Density of Cu5Ir (R-3m) as a function of pressure

For Cu5Ir (R-3m), the pressure is adjusted until the calculated density lies within 0.02 g/cm³ of 11.01 g/cm³. All runs use PBE in SIESTA. Calculations are available only at the following settings: 0, 1.5, 3 and 6 GPa.

Starting at 3 GPa, the result is 10.83 g/cm³. The current result is too low, and pressure raises the density. The search therefore moves to 6 GPa. Result: 11.02 g/cm³. The tolerance is met, and no further runs are needed. The search took two runs.